**Locating a target value of substitution energy among point defects in crystals that contain oxygen**

Which of 8 point defects in crystals that contain oxygen has a substitution energy of -4.798 eV within 0.300 eV? To answer this, candidates were calculated one after another using LDA as implemented in CP2K. Each candidate's change in volume per atom is already known from earlier calculations, and the values are tabulated as follows.

| candidate | crystal structure | defect | change in volume (%) |
|---|---|---|---|
| Si3GeO8 | Immm | Sb-doped, cell of 48 atoms | 3.2 |
| Sn2SeO3 | R-3m | As-doped, cell of 24 atoms | 0.9 |
| GeO2 | P4_2/mnm | Sn-doped, cell of 48 atoms | 1.8 |
| MgZn3O4 | P3m1 | La-doped, cell of 32 atoms | 5.0 |
| PbO | P6_3mc | Bi-doped, cell of 32 atoms | -0.3 |
| SnO2 | I4_1/amd | Ti-doped, cell of 30 atoms | -1.5 |
| Si3SnO8 | P2/m | Sb-doped, cell of 48 atoms | 4.0 |
| CdH2O2 | P-3m1 | Al-doped, +1% biaxial strain in the (0001) plane, cell of 30 atoms | 0.5 |

Earlier results for point defects in crystals that contain oxygen show that those with a larger change in volume per atom mostly have a higher substitution energy, and this trend was used to guide the choice of candidates.

Starting with Sb-doped Si3SnO8, the calculated substitution energy is 7.089 eV. Since the result is too high, a candidate with a smaller change in volume per atom was selected, namely Ti-doped SnO2 (-1.5 %), which gives -4.631 eV. Its value matches the target of -4.798 eV within the tolerance, so this is the crystal being looked for.